We look for the biaxial strain in the (001) plane that gives TiSnPb2O6 (Fm-3m) a volume per atom of 12.456 Å³, within 0.020 Å³, using PBEsol+U calculations in the unnamed code. The settings that can be run are -2.25, -1.5, -0.75 and 0 %, and nothing in between.

Starting at 0 %, the result is 12.791 Å³.

So far the result is too high, and it is known that stretching a crystal usually gives it more volume. The search therefore continues with -1.5 % and obtains 12.562 Å³.

Drawing a straight line through the last two results gives an estimate of about -2.19 %. We run at -2.25 %, the nearest available setting, and get 12.452 Å³.

With this, the result is within the tolerance and we stop after three runs.